The task: find the share of Y replaced by Sc that gives Y3AlGaN5 (Cm) a lattice parameter b of 3.240 Å, within 0.008 Å. We use PET-MAD-S 1.6 in UPET. Only the settings 0, 33.3, 66.7 and 100 % are available for a run, and the search stays within them.

The first run, at 100 %, gives 3.069 Å. The search starts at the end of the available range, but the value there is too low. As a result, every remaining candidate lies on one side, and 66.7 % comes next. It yields 3.117 Å. Still not far enough, so the search moves further to 33.3 %, which gives 3.199 Å. The value moves toward the target without reaching it. A run further on, at 0 %, returns 3.238 Å. The result falls within the tolerance, which completes the search.